To determine the strain along [0001] under uniaxial stress that gives AlN (P6_3/mmc) a uniaxial stress of 2.0 GPa (within 0.5 GPa), I performed calculations with PBE in Quantum ESPRESSO. The available data are limited to the settings -2.4, -1.2, +1.2 and +2.4 %.

The first run, at −2.4 %, gives −5.6 GPa. The value so far is too low. Since more stretching needs more tensile stress, I move to −1.2 %, which gives −2.6 GPa. On a linear estimate from the last two runs, the target lies at about +0.6 %. The next run was therefore at +1.2 %, which is as close as the settings allow, and it gives 2.2 GPa. The result falls within the tolerance, and three runs were enough to reach it.